Screening films with (11-20) faces for band gap

The aim is a crystal among 10 films with (11-20) faces whose band gap is 2.27 eV, within 0.07 eV. The band gap is obtained with PBEsol in CP2K for one candidate after another.

Earlier calculations provide the mean nearest-neighbour distance of all candidates. They are listed here.

```
candidate        crystal structure    film  mean nearest-neighbour distance (Å)
KPtS6I(11-20)                 P312   9.2 Å                               2.3696
TaN(11-20)                 WC type   5.9 Å                               2.0977
SiSn(11-20)              NiAs type   5.7 Å                               2.7441
CdO(11-20)                wurtzite   3.6 Å                               2.2155
LaAl2Ge2(11-20)              P-3m1   6.5 Å                               2.6618
NbVCO(11-20)                   R3m   7.6 Å                               1.9947
RbYS2(11-20)                  R-3m   6.1 Å                               2.7973
AlAs(11-20)               wurtzite   8.1 Å                               2.4480
CdSe(11-20)              NiAs type  10.2 Å                               2.7009
Tl3IBr2(11-20)               P-6m2   9.1 Å                               3.1589
```

Earlier data on films with (11-20) faces show that the band gap is mostly larger where the mean nearest-neighbour distance is larger. This holds for films with (11-20) faces and directs the search.

1. For LaAl2Ge2(11-20), the first candidate, the band gap comes out as 0.00 eV.
2. Too low, so the search moves to a larger mean nearest-neighbour distance. RbYS2(11-20), with 2.7973 Å, gives 1.71 eV.
3. This is too low, so a crystal with a larger mean nearest-neighbour distance is next: Tl3IBr2(11-20), at 3.1589 Å. It gives 2.28 eV.

The crystal matches the target of 2.27 eV. The search ends after three runs.